Using CP2K 2026.2 with PBE, we search for the shear strain between [1-100] and [0001] at which the minimum direct gap of Si4SnC5 (R3m) equals 2.85 eV within 0.01 eV. Calculations can only be run at the following settings: 0, +2.25, +4.5 and +6.75 %.

The first calculation is made at +6.75 % and gives 2.65 eV.

At the extreme setting the value is too low. With no setting further out to try, the search has to continue on the opposite side, and +4.5 % is the next candidate. Its result is 2.72 eV.

A straight line through the last two runs reaches the target at about +0.3 %. The nearest available setting is 0 %, which gives 2.84 eV.

The target of 2.85 eV is met within the tolerance, and the search ends here.